You want to know which of 11 films that contain selenium comes to an ionisation energy of 5.754 eV, give or take 0.050 eV. I work through them one at a time with PBE in Quantum ESPRESSO.

Earlier calculations give the band gap for each candidate, listed below.

| candidate | crystal structure | film | band gap (eV) |
|---|---|---|---|
| CuSbSe2(010) | Pnma | 8.1 Å | 0.43 |
| Ca2Zn2SeS3(11-20) | P3m1 | 10.4 Å | 2.26 |
| Pb3Se2S(11-20) | P-3m1 | 4.3 Å | 1.64 |
| Zn5TeSe2S2(11-20) | R3m | 8.1 Å | 1.83 |
| Cd3Se2S(100) | I-4m2 | 4.3 Å | 1.89 |
| CdHgSeS(11-20) | P3m1 | 6.5 Å | 1.45 |
| Pb5Te4Se(100) | C2/m | 6.6 Å | 0.65 |
| Cd3HgSe2S2(010) | Cm | 4.3 Å | 1.97 |
| Cd4Te3Se(11-20) | R3m | 4.6 Å | 1.89 |
| ZnIn2Se4(101) | I-42m | 15.7 Å | 0.88 |
| Sc2GeTe3Se(010) | Imm2 | 8.8 Å | 0.53 |

The choice follows a trend from earlier results for films that contain selenium: a larger band gap mostly comes with a higher ionisation energy.

My first calculation is for Sc2GeTe3Se(010) and gives 4.629 eV. Too low, so I move to a larger band gap. Cd3HgSe2S2(010) has 1.97 eV and comes out at 5.895 eV. The linear estimate from the last two results points to a band gap of about 1.81 eV. Zn5TeSe2S2(11-20) is nearest among those left, with 1.83 eV, and comes out at 5.547 eV. The result falls short, so a crystal with a larger band gap comes next. For Cd3Se2S(100) (1.89 eV) I get 5.778 eV. It falls within the tolerance, so this crystal is the one, found after four runs.